AlInSbP (P3m1): setting the volume per atom by biaxial strain in the (10-10) plane

For AlInSbP (P3m1), the question is which biaxial strain in the (10-10) plane gives a volume per atom of 26.4 Å³, to within 0.1 Å³. It is answered with r2SCAN calculations in the unnamed code. The choice of setting is confined to -2.4, -1.6, -0.8 and 0 %.

At 0 %, the first result is 27.3 Å³.

With the result too high and given that stretching a crystal usually gives it more volume, the search moves to -1.6 %: 26.7 Å³.

A straight line through the last two runs reaches the target at about -2.40 %. The nearest available setting is -2.4 %, which gives 26.4 Å³.

The result is close enough to the target, and no further runs are needed.